**Finding a given Fermi velocity among crystals that contain carbon**

Search among 9 crystals that contain carbon for a Fermi velocity of 4.31 ×10⁵ m/s (tolerance 0.20 ×10⁵ m/s). Each candidate run separately, AM05 in SIESTA 5.4.2. Crystal structures were relaxed with PBEsol before these calculations. Mean atomic mass is available for every candidate:

| candidate | structure | mean atomic mass (u) |
|---|---|---|
| V2C | CdI2 type | 38.0 |
| Ta2C | CdI2 type | 124.6 |
| TaWC2 | R-3m | 97.2 |
| TaMoC2 | R-3m | 75.2 |
| ZrWC2 | P-6m2 | 74.8 |
| TiCrC2 | R-3m | 31.0 |
| TaCrC2 | R-3m | 64.2 |
| W2C | CdI2 type | 126.6 |
| Nb2C | CdI2 type | 65.9 |

The choice of candidates relies on earlier results for crystals that contain carbon, in which a higher mean atomic mass has mostly come with a higher Fermi velocity.

Run 1, V2C: Fermi velocity 2.14 ×10⁵ m/s.

Below target, so higher mean atomic mass next: ZrWC2, mean atomic mass 74.8 u, gives 3.14 ×10⁵ m/s.

Linear estimate: mean atomic mass about 117.9 u. Closest remaining candidate Ta2C (124.6 u): 4.41 ×10⁵ m/s.

Ta2C: 4.41 ×10⁵ m/s. Meets 4.31 ×10⁵ m/s. Done after three runs.